## Finding a crystal of chosen longitudinal speed of sound among crystals of space group P-4m2

Target: a longitudinal speed of sound of 6.3 km/s, within 0.1 km/s, among 12 crystals of space group P-4m2. Each candidate is calculated in turn using PET-OMAD-S in UPET. Each candidate's mean atomic mass is known in advance:

| candidate | mean atomic mass (u) |
|---|---|
| CdZnS2 | 60.5 |
| Si7Sn | 39.4 |
| ZnCdTe2 | 108.2 |
| GaAlP2 | 39.7 |
| Si5Ge3 | 44.8 |
| GaInSb2 | 107.0 |
| GaInP2 | 61.6 |
| GaInAs2 | 83.6 |
| ScAlN2 | 25.0 |
| NaLiHgTe2 | 97.1 |
| MgHgS2 | 72.3 |
| GaInN2 | 53.1 |

Earlier results for crystals of space group P-4m2 show that those with a higher mean atomic mass mostly have a lower longitudinal speed of sound, which guides the choice. A first calculation, for GaInAs2, gives 4.2 km/s. That is too low. The next candidate has a lower mean atomic mass: Si5Ge3 (44.8 u), which gives 6.3 km/s. The search ends with this crystal, which meets the target after two runs.